**Tuning the minimum direct gap of GeSnSe4 (single layer) by biaxial strain in its plane**

At what biaxial strain in its plane does the minimum direct gap of GeSnSe4 (single layer) come to 0.440 eV, within 0.006 eV? Calculations with LDA in GPAW 26.7.0 will settle this. The calculations are limited to a fixed set of settings, namely 0, +0.8, +1.6 and +2.4 %, and no values in between are available.

The first run, at 0 %, gives 0.312 eV. The first run used a setting at one end of the available range, and its value came out too low. Only settings on one side remain, so the next run uses +1.6 %. It gives 0.397 eV.

From a linear estimate based on the last two runs, the target should lie near +2.41 %. The run at +2.4 %, as close as the settings allow, gives 0.437 eV. The result is close enough to the target of 0.440 eV, and no further runs are needed.